# Search for the biaxial strain in the (0001) plane at which HfZn3Ga3 (R-3m) reaches a given volume per atom

Goal: a volume per atom of 17.27 Å³ for HfZn3Ga3 (R-3m), within 0.02 Å³, by varying the biaxial strain in the (0001) plane. All runs use r2SCAN+SOC in the unnamed plane-wave code. Only the settings -1.5, -1, -0.5 and 0 % are available for runs.

The first run, at 0 %, gives 17.69 Å³.

The value is too high, and stretching a crystal usually gives it more volume. The next setting is therefore −0.5 %, with a result of 17.55 Å³.

A straight line through the last two runs reaches the target at about −1.50 %. The nearest available setting, −1.5 %, gives 17.28 Å³.

That is close enough to 17.27 Å³, and no further runs are made.

The following table gives every run in order of execution.

```
strain (%)  volume per atom (Å³)
0                          17.69
−0.5                       17.55
−1.5                       17.28
```